To settle which shear strain between [1-100] and [0001] yields a band gap of 1.78 eV for InAlN2 (R-3m), within 0.01 eV, a series of LDA calculations was run in SIESTA 5.4.2. Because runs can only be performed at 0, +1.12, +2.25 and +3.38 %, the question comes down to choosing among these settings.

The search begins at 0 %, where the result is 1.85 eV. The search began at the edge of the range, where the result turned out too high. That narrowed the options to settings on one side only, and the following run, with +1.12 %, gives 1.77 eV.

The result sits close enough to the target to count as a hit, and the search finishes after two runs. An interpolation between the runs puts the point of exactly 1.78 eV at roughly +0.98 %.